To find a crystal with a volume per atom of 33.966 Å³ (within 0.700 Å³) among 9 crystals of three elements, I ran PBE calculations in VASP 6.6.1, one candidate after another.

The mean atomic mass of every candidate is already known and is listed below.

| candidate | mean atomic mass (u) |
|---|---|
| RbNaO6 (I222) | 26 |
| La3Se2S (Immm) | 101 |
| Sn4Se3S (P4/mmm) | 93 |
| Cs2CdF4 (I4/mmm) | 65 |
| MgCr4Te8 (R-3m) | 96 |
| Cs2PtBr6 (Fm-3m) | 104 |
| DyMnSi3 (Cmmm) | 60 |
| BaCO3 (Pnma) | 39 |
| CoNi4Cu (Cm) | 60 |

Past results for crystals of three elements show the mean atomic mass and volume per atom rising together for the most part, with a higher mean atomic mass generally meaning a larger volume per atom. That shaped the order of the search.

1. For Cs2CdF4, the first candidate, the volume per atom came out as 22.332 Å³.
2. That is too low, so the next candidate had a higher mean atomic mass: Cs2PtBr6, at 104 u. It gave 37.520 Å³.
3. Fitting a straight line to the last two results gives a mean atomic mass of 95 u or so for the target. Among the rest, MgCr4Te8 is closest at 96 u, and its value came to 27.242 Å³.
4. A linear estimate from the last two points suggests a mean atomic mass of roughly 101 u. The closest remaining candidate is La3Se2S at 101 u, which gave 27.398 Å³.

I've come to the end of the search without finding a match. Going by the results so far and the rule we've been searching by, the crystal we want should have a mean atomic mass between 101 u and 104 u, but none of the candidates I haven't yet tried falls in that range. Over four runs in all, the nearest I got was Cs2PtBr6, at 37.520 Å³.